## Si2Ge3Sn (I-4m2): finding the biaxial strain in the (001) plane for a given maximum zone-centre phonon frequency without LO shift

Problem: at which biaxial strain in the (001) plane does the maximum zone-centre phonon frequency without LO shift of Si2Ge3Sn (I-4m2) reach 384.92 cm⁻¹, to within 0.80 cm⁻¹? This is answered by calculations with PBE in CP2K 2026.2. The runs are restricted to -1.5, -0.75, 0, +0.75 and +1.5 %, and no other settings are available.

Starting at 0 %, the calculation gives 376.75 cm⁻¹.

The value is below the target. With a single run the direction is unknown, so we try −1.5 %, which gives 385.00 cm⁻¹.

This falls within the tolerance, which ends the search.

By interpolation, the setting for exactly 384.92 cm⁻¹ is about −1.485 %.